The aim here is to find the biaxial strain in the (110) plane at which Mg2ZnCdO4 (P4/mmm) attains a strain normal to the plane of 1.702 %, to within 0.200 %. The answer comes from calculations with PBEsol, run in GPAW. Within this study, a crystal can be computed at -2, -1, +1 and +2 % only.

An initial run is made at +2 %, and it gives -1.411 %. It is well established that a crystal that is stretched in a plane usually gets thinner across it. As the current result was too low, the setting +1 % was the sensible next choice, and it returned -0.731 %. Drawing a straight line through the last two points places the target near -2.6 %. The run is made at -2 %, the nearest possible setting, and returns 1.630 %. This meets the target within the tolerance, and three runs were needed in all.